Setting the density of W3Se4O5 (Amm2) through the pressure

We search for the pressure that brings the density of W3Se4O5 (Amm2) to 6.058 g/cm³ ± 0.020 g/cm³. All runs use rev-vdW-DF2 in Quantum ESPRESSO. Runs are possible only at 0, 0.5, 1, 1.5 and 2 GPa.

At 0 GPa, the first run gives 5.864 g/cm³.

The value so far is too low. Since pressure raises the density, the next setting is 1 GPa. It gives 6.048 g/cm³. That is close enough to 6.058 g/cm³. No further runs are needed.